### Finding the strain along [100] under uniaxial stress that gives TiO2 (I4_1/amd) a target maximum zone-centre phonon frequency without LO shift

The target is a maximum zone-centre phonon frequency without LO shift of 643.91 cm⁻¹ (within 0.80 cm⁻¹) for TiO2 (I4_1/amd). Calculations with r2SCAN in the unnamed code locate the required strain along [100] under uniaxial stress. The accessible settings are limited to -0.75, 0, +0.75 and +1.5 %.

Starting from 0 %, the result is 630.89 cm⁻¹. The value falls short of the target. Since a single run gives no direction, we try -0.75 % next, obtaining 643.42 cm⁻¹. This value is within the tolerance, and the search stops here after two runs.